Which of the crystals that contain molybdenum reaches a given mean nearest-neighbour distance

The question here is which of 12 crystals that contain molybdenum reaches a mean nearest-neighbour distance of 2.4750 Å, within 0.0200 Å. Candidates are calculated one after the other with rev-vdW-DF2, using VASP. The following table shows the mean atomic mass of all candidates, known in advance.

| candidate | mean atomic mass (u) |
|---|---|
| ZrMoTe2Se2 (Pm) | 100 |
| W3MoTe3S5 (Pm) | 99 |
| Mo4Te2SeS5 (Cm) | 73 |
| Nb2WMoS8 (P-6m2) | 60 |
| VMoO5 (P4/n) | 32 |
| TaWMo2S8 (P3m1) | 68 |
| NbReMo2S8 (Pmm2) | 61 |
| TiMoSe3S (P3m1) | 69 |
| Pt2MoSe6 (P-3m1) | 107 |
| MoPbO3 (cubic perovskite) | 70 |
| WMoTe4 (P3m1) | 132 |
| ReMoS4 (Cm) | 68 |

Within crystals that contain molybdenum, previous results show a link between the two properties: a higher mean atomic mass mostly means a larger mean nearest-neighbour distance. The next candidate is chosen with this in mind.

For the first candidate, MoPbO3, the calculation gives 2.1664 Å. Too low, so the next choice is ZrMoTe2Se2, whose mean atomic mass is higher (100 u). The result is 2.6697 Å. Drawing a straight line through the last two points gives a mean atomic mass of roughly 88 u for the target, and the nearest remaining candidate, W3MoTe3S5 (99 u), yields 2.4887 Å. The search stops here, since this crystal is the one that was looked for.